The search covers 9 crystals of space group Fd-3m and seeks a formation energy of -1.50 eV/atom, within 0.05 eV/atom. The formation energy of each candidate is calculated separately with rev-vdW-DF2 in VASP 6.6.1.

The table below lists the volume per atom of every candidate, taken from earlier calculations.

```
candidate  volume per atom (Å³)
P2O3                       16.6
Sb2O3                      17.1
CrSe2                      20.3
CrS2                       17.2
SnSe2                      27.0
Bi2O3                      17.8
MoO2                       11.4
SnS2                       23.5
MnS2                       17.4
```

The choice of candidates is guided by earlier results for crystals of space group Fd-3m, in which a larger volume per atom mostly coincides with a higher formation energy.

The first candidate is Bi2O3, with a formation energy of -1.31 eV/atom. Because the result is too high, Sb2O3 is calculated next. Its volume per atom of 17.1 Å³ is smaller, and it yields -1.47 eV/atom. With this result the search for a crystal matching -1.50 eV/atom is complete.